We want the volume per atom of Ga2TeSe2 (P1) to come to 28.758 Å³, within 0.100 Å³, and ask which biaxial strain in the (001) plane achieves this. The answer comes from r2SCAN calculations in VASP. The choice is restricted to -2.4, 0, +1.2 and +2.4 %, since these are the only settings at which a run can be made.

Our first calculation is made at 0 %. It gives 27.613 Å³. So far the value is too low. Physics gives a clear hint here: stretching a crystal usually gives it more volume. Following that hint, we move to +2.4 % and obtain 28.753 Å³. This result lies within the tolerance, which completes the search.